## Screening films with (110) faces by ionisation energy

Which of these 10 films with (110) faces has an ionisation energy of 6.10 eV, to within 0.10 eV? We find out by calculating candidates one after another with HSE06@PBE in GPAW 26.7.0. We did not relax the structures in this step. That had already been done with PBEsol.

Earlier calculations give the following band gap for each candidate.

```
candidate          crystal structure                    film  band gap (eV)
Zr3Sn3Te2S10(110)                  –  8 Å, Te at the surface            1.1
RbH(110)                   rock salt                  12.6 Å            3.1
LiCl(110)                  rock salt                  12.6 Å            6.4
ZnTe(110)                zinc blende                  10.7 Å            2.6
CsF(110)                   rock salt                  12.6 Å            6.2
KNaSe(110)              half-Heusler                   5.2 Å            2.8
LiAlF4(110)                        –   9 Å, F at the surface            8.9
CsSrCl3(110)                    Cmcm                   8.3 Å            6.1
GaAlN2(110)                   P4/mmm                   8.3 Å            2.1
Sn2IF3(110)                     Cmcm                   4.1 Å            3.6
```

For films with (110) faces, earlier results point to a trend: the band gap and the ionisation energy mostly rise together. So a larger band gap suggests a higher ionisation energy, and we pick accordingly.

1. For the first candidate, CsSrCl3(110), the ionisation energy is 7.86 eV.
2. That is too high, so we move to a crystal with a smaller band gap: Sn2IF3(110), at 3.6 eV. It gives 6.12 eV.

This is the crystal we were looking for, so the search stops after two runs.